We next determine the pressure that gives TiO2 (C2/m) a mean nearest-neighbour distance of 1.8517 Å, within 0.0007 Å, through a series of PET-OMat-S calculations in UPET. Runs are available at 0, 2, 4 and 6 GPa and at no other settings.

A first run at 0 GPa returns 1.8662 Å. The value so far is too high. Since pressure usually brings the atoms closer together, the next run moved to 2 GPa, which gave 1.8612 Å. Following a straight line through the two most recent runs, we expect the target around 5.8 GPa. At 6 GPa, the nearest available setting, we obtain 1.8516 Å. The result falls within the tolerance, so this setting is the one we keep.